Selecting a crystal with a set formation energy from crystals of space group Cmcm

Goal: a formation energy of -2.48 eV/atom, within 0.09 eV/atom, among 13 crystals of space group Cmcm. One candidate per run, calculated with LDA in SIESTA 5.4.2.

From earlier calculations, the candidates have the following values of mean nearest-neighbour distance:

```
candidate  mean nearest-neighbour distance (Å)
ZrNi                                      2.59
ZrGa2                                     2.71
ZrSn2                                     2.94
WO3                                       1.82
MoB                                       2.07
BaSO4                                     1.69
NaMgF3                                    2.02
LiCuO                                     1.83
Zr2HfAlN                                  2.35
WS3                                       2.20
Ge3Pb                                     2.52
CuBiSCl2                                  2.51
SnSe                                      2.74
```

For crystals of space group Cmcm, the formation energy is mostly higher where the mean nearest-neighbour distance is larger, according to earlier results. The next candidate is chosen on this basis. The search starts with WS3, whose formation energy comes out as -0.20 eV/atom. To lower the result, BaSO4 is tried, with a smaller mean nearest-neighbour distance of 1.69 Å. It gives -2.53 eV/atom. This crystal is the match, found after two runs.